### Selecting from sheets that contain molybdenum by electron affinity

Using GPAW 26.7.0 with PBE0@PBE, we screen 10 sheets that contain molybdenum one by one for an electron affinity of 3.1 eV within 0.1 eV. The calculations use structures previously relaxed with PBE+D3(BJ).

Previously calculated band gaps of the candidates are given below.

| candidate | form | band gap (eV) |
|---|---|---|
| MoTeSe | 4 layers | 1.488 |
| WMoTe4 | single layer | 2.315 |
| Mo2Se3S | 2 layers | 2.217 |
| CdMoTeO6 | single layer | 5.458 |
| WMoS4 | single layer | 3.025 |
| MoSe2 | 2 layers | 2.266 |
| MoTeS | 2 layers | 2.070 |
| WMoSe4 | 4 layers | 2.034 |
| MoS2 | 2 layers | 2.432 |
| ZrMo2O8 | 2 layers | 5.681 |

For sheets that contain molybdenum, earlier results link a larger band gap mostly to a larger electron affinity. This guides the selection. First, MoTeS is calculated: 3.4 eV. To lower the result, the next candidate has a smaller band gap: MoTeSe at 1.488 eV, yielding 3.2 eV. This crystal meets the target of 3.1 eV, ending the search after two runs.